**Selecting from crystals of space group R3m by minimum direct gap**

We calculate the minimum direct gap of 14 crystals of space group R3m one after another, with HSEsol in VASP 6.6.1, until one lands within 0.10 eV of 2.95 eV. A prior relaxation with r2SCAN supplies the structures used here.

For every candidate, the mean atomic mass is known in advance:

| candidate | mean atomic mass (u) |
|---|---|
| Ga5SbAs2P2 | 68 |
| Cd2SnPb2Se5 | 115 |
| Ga2AsP | 61 |
| Al5SbAs2P2 | 47 |
| MgSnN2 | 43 |
| Al2B3P5 | 24 |
| Zn3AlInO6 | 39 |
| InCdSbS | 95 |
| AlCdSbS | 73 |
| KNbO3 | 36 |
| Na2Hf3Cl8 | 67 |
| Al3In2P5 | 47 |
| ZnAlAsSe | 62 |
| Tl3AsSe3 | 132 |

Among crystals of space group R3m, earlier results show that a higher mean atomic mass mostly goes with a smaller minimum direct gap. This guides the choice. The candidate Al3In2P5 goes first and gives 2.33 eV. Since the value is too low, we choose KNbO3, whose mean atomic mass is lower at 36 u. Its result is 4.57 eV. By a straight line through the last two results, the target lies near a mean atomic mass of 44 u. Closest among those left is MgSnN2 with 43 u, and it gives 0.67 eV. From a straight line through the last two points, the target falls at a mean atomic mass of about 39 u. We take Zn3AlInO6 (39 u), the nearest one left, and get 2.98 eV. This is the crystal sought. The search takes four runs in all.